Finding the thickness of a film with (10-10) faces that gives InSb (wurtzite) a chosen ionisation energy

Using r2SCAN in VASP, we look for the thickness of a film with (10-10) faces that brings the ionisation energy of InSb (wurtzite) to 5.03 eV, within 0.02 eV. The answer has to come from a fixed set of settings, because runs are possible only at 4, 8, 11.9 and 15.9 Å.

At 11.9 Å, our first run yields 4.75 eV. Too low. With only one run we lack a direction, so we calculate at 4 Å and find 5.03 eV. This is within the tolerance, so the search stops here.